The question for ZrNbRu2Si2 (Pm) is which strain along [100] under uniaxial stress puts its transverse strain at -0.574 %, allowing 0.060 % either way. We find out with PET-MAD-S 1.6 calculations in UPET. Only the settings -2, -1, +1 and +2 % were available for the calculations.

The search begins at -1 %, with a result of 0.302 %.

The value so far is too high. Since a crystal that is stretched in one direction usually shrinks across it, the next setting should lie on the side that corrects this, so we try +2 %, which gives -0.579 %.

That is close enough to the target of -0.574 %, and the search stops after two runs.

If we interpolate between the runs, a value of exactly -0.574 % would lie near +1.98 %.